Progress on finding the biaxial strain in the (0001) plane that gives ZrSn3S8 (R-3m) the wanted density

Our aim was to locate the biaxial strain in the (0001) plane at which ZrSn3S8 (R-3m) has a density of 4.134 g/cm³, allowing a deviation of 0.007 g/cm³, and we did this through a series of r2SCAN calculations in the unnamed plane-wave code. The set of settings we were able to run comprises -0.75, 0, +0.75 and +1.5 % and nothing else.

The first run, at 0 %, gave 4.086 g/cm³. The value obtained so far was too low, and since stretching a crystal usually lowers its density, the search moved to -0.75 %, which gave 4.134 g/cm³. This lies within the tolerance, so the search ended here after two runs.